The task is to find the pressure at which CuScO2 (P-6m2) has a volume per atom of 11.653 Å³, within 0.030 Å³. The runs use PBEsol in VASP. Only the following settings are available: 0, 2.5, 5 and 7.5 GPa.

A first calculation at 0 GPa yields 12.041 Å³. So far the result is too high, and pressure lowers the volume per atom. This points to 5 GPa as the next setting. It gives 11.665 Å³. This is within the tolerance, so the search ends here.